At which pressure does the lattice parameter b of Ti4AlSiC2 (Pm) come to 2.930 Å, within 0.005 Å? This was determined from PBEsol calculations in Quantum ESPRESSO. The available settings are limited to 0, 5, 10, 15 and 20 GPa.

The initial run was done at 0 GPa and yields 3.005 Å.

The value so far is too high. Since pressure usually shortens the lattice parameters, the next run uses 10 GPa, which gives 2.953 Å.

From a straight line through the two most recent results, the target should be met near 14.4 GPa. The run was made at 15 GPa, the nearest possible setting, giving 2.930 Å.

The result is close enough to the target of 2.930 Å, and three runs were needed in total.